Which share of N replaced by As gives BN (zinc blende) the wanted mean nearest-neighbour distance

Using vdW-DF3-opt2 in Quantum ESPRESSO, I searched for the share of N replaced by As at which BN (zinc blende) has a mean nearest-neighbour distance of 1.72 Å, to within 0.03 Å. The available runs cover 0, 25, 50, 75 and 100 % and nothing in between.

I start at 0 % and get 1.57 Å. My first run used a setting at one end of the available range, and the value came out too low. That left only the settings on one side. I ran 25 % next, and it gave 1.70 Å. This lies close enough to the target of 1.72 Å, and I stopped after two runs.